# A target transverse speed of sound among crystals that contain silicon

Which of 9 crystals that contain silicon reaches a transverse speed of sound of 2.43 km/s, within 0.10 km/s? To answer this, the transverse speed of sound is computed with SevenNet-l3i5 in SevenNet 0.13.0 for one candidate at a time. For each candidate, the volume per atom is known from previous calculations. The values are as follows.

| candidate | structure | volume per atom (Å³) |
|---|---|---|
| HfRuSi | half-Heusler | 18.2 |
| Si5Ge2SnC4 | Cm | 14.6 |
| SiO2 | P3_221 | 13.4 |
| WMoSi4 | Cmmm | 13.6 |
| Pt4Si5Ge3 | P-43m | 16.8 |
| Ta3Si | Pm-3n | 16.7 |
| TaReSi2Pb2 | C2/m | 18.2 |
| HfSi7C8 | P3m1 | 11.2 |
| Hf3Co3Si2Ge | P-6 | 14.7 |

Among crystals that contain silicon, earlier results show that those with a larger volume per atom mostly have a lower transverse speed of sound. This guides the choice of the next candidate.

1. Starting the search, HfSi7C8 is calculated first and gives 4.38 km/s.
2. Since the result lies above the target, a crystal with a larger volume per atom is taken next: Hf3Co3Si2Ge, at 14.7 Å³, which gives 2.37 km/s.

After two runs, Hf3Co3Si2Ge gives 2.37 km/s, close enough to 2.43 km/s to end the search.